Calculations with PBEsol in VASP are used to locate the biaxial strain in the (0001) plane at which the mean nearest-neighbour distance of SrAg4SbP (R3m) equals 2.7091 Å to within 0.0020 Å. Runs are available only at -3, -2, -1 and 0 %.

The search starts at 0 %, where the value is 2.7355 Å. The current value is too high, and stretching a crystal usually moves its atoms apart. This points to -1 % as the next setting. It gives 2.7255 Å. From the last two runs, a straight line places the target at roughly -2.6 %, so the nearest available setting, -3 %, is run next and gives 2.7026 Å. The last two results, joined by a straight line, point to about -2.4 %. We run the nearest available setting, -2 %, and obtain 2.7145 Å. The target of 2.7091 Å lies between the results for the neighbouring settings -3 % and -2 %, but neither is within the tolerance. The closest is -2 %, with 2.7145 Å. A straight line between the two results reaches the target at about -2.5 %.

The runs described above are summarized below in chronological order.

<table>
<tr><th>strain (%)</th><th>mean nearest-neighbour distance (Å)</th></tr>
<tr><td>0</td><td>2.7355</td></tr>
<tr><td>-1</td><td>2.7255</td></tr>
<tr><td>-3</td><td>2.7026</td></tr>
<tr><td>-2</td><td>2.7145</td></tr>
</table>